Which of 15 crystals that contain gadolinium has a mean nearest-neighbour distance of 2.7307 Å, within 0.0400 Å? We calculate the mean nearest-neighbour distance for one candidate at a time, with LDA in VASP.

Each candidate comes with a known mean atomic mass, listed below.

```
candidate  structure  mean atomic mass (u)
GdYO3           P3m1                 58.83
Gd2CuO4       I4/mmm                 63.15
GdZn       CsCl type                111.31
LaGdB8C4      I4/mmm                 30.76
GdGa3O6           R3                 46.24
GdAlO3          P3m1                 46.45
GdGaO3           R3c                 54.99
GdN        rock salt                 85.63
GdScAlN3        Imm2                 45.20
GdAu       CsCl type                177.11
NaGdS2          R-3m                 61.09
GdScO3          P3m1                 50.04
La3GdO6         P3m1                 67.00
GdSc       CsCl type                101.10
GdSb       rock salt                139.50
```

The choice follows a trend from earlier results for crystals that contain gadolinium: a higher mean atomic mass mostly comes with a larger mean nearest-neighbour distance.

First we calculate GdGa3O6. We get 1.9558 Å.

The result lies below the target. The next candidate needs a higher mean atomic mass. We take GdZn (111.31 u) and get 3.0244 Å.

The linear estimate gives a mean atomic mass of about 93.43 u. Of the crystals left, GdSc lies nearest, at 101.10 u. We get 3.2101 Å.

Here the guide does not hold. GdSc moves away from the target, so the mean atomic mass is not the whole story. We go on. We need a lower value, so we move to a lower mean atomic mass. NaGdS2 has 61.09 u and gives 2.7573 Å.

This crystal meets the target. No further calculation is needed.